## Finding a crystal with a given electron affinity among sheets that contain sulfur

The task is to find, among 10 sheets that contain sulfur, one with an electron affinity of 5.83 eV to within 0.05 eV. I run LDA in PySCF 2.15.1 for one candidate after another. For the structures, I used the result of a relaxation with PBE+D3(BJ) done before these runs.

The band gap of each candidate is known from earlier calculations and is listed below.

| candidate | form | band gap (eV) |
|---|---|---|
| PtSnS4 | 3 layers | 0.995 |
| SnS2 | parallel, S over Sn | 1.178 |
| Mo2SeS3 | single layer | 1.731 |
| TaReS4 | single layer | 1.286 |
| InS | parallel, S over S | 1.296 |
| ZrS2 | parallel, S over a deeper S | 0.868 |
| Sn2SeS3 | 3 layers | 1.033 |
| Bi2S3 | 2 layers | 1.163 |
| PdPtS4 | single layer | 1.135 |
| Mo2TeS3 | 2 layers | 0.985 |

For sheets that contain sulfur, earlier results link a larger band gap to a lower value of electron affinity in most cases. I pick candidates with this in mind. My first run is for PdPtS4, and the result is 5.10 eV. The result is below the target. Next is ZrS2, with a smaller band gap of 0.868 eV, which gives 5.85 eV. This crystal meets the target, and I end the search.